revPBE calculations in FLEUR are used to find, among 12 crystals that contain nitrogen, one with a minimum direct gap of 1.639 eV. A result within 0.090 eV counts as a match. Candidates are calculated one by one. Structures were relaxed beforehand with PBEsol. For all candidates, the mean atomic mass is known in advance. It is listed here.

| candidate | mean atomic mass (u) |
|---|---|
| Si3N4 (P6_3/m) | 20 |
| YN (rock salt) | 51 |
| AlBN2 (R-3m) | 16 |
| ScInN2 (R3m) | 47 |
| AlN (P6_3/mmc) | 20 |
| YSc2Al2N5 (R3m) | 30 |
| YSc2InN4 (R3m) | 44 |
| Sc5Al2N7 (C2/m) | 27 |
| Mg4HfN4 (P-43m) | 37 |
| GaAlN2 (P4/mmm) | 31 |
| Y2Sc3InN6 (P3m1) | 43 |
| InAlN2 (P4/mmm) | 42 |

Among crystals that contain nitrogen, those with a higher mean atomic mass mostly have a smaller minimum direct gap. The search uses this as a guide.

1. AlBN2 is calculated first. It gives 3.476 eV.
2. Above the target. The search turns to GaAlN2, whose mean atomic mass is 31 u, a higher value. Its result is 2.349 eV.
3. By a straight line through the last two results, the target lies at a mean atomic mass of about 40 u. Among those not yet calculated, InAlN2 is closest, with 42 u. Its result is 2.482 eV.
4. The result for InAlN2 moved away from the target, against the rule of thumb. The mean atomic mass is not all that counts. To bring the value down, the next candidate has a higher mean atomic mass: YN (51 u). It returns 0.559 eV.
5. Linear estimate from the last two results: mean atomic mass of about 46 u. Nearest remaining candidate: ScInN2, at 47 u. Result: 1.456 eV.
6. A linear estimate from the last two results gives a mean atomic mass of about 46 u. The closest remaining candidate is YSc2InN4, at 44 u. The result is 1.588 eV.

This crystal is the one sought. The search ends.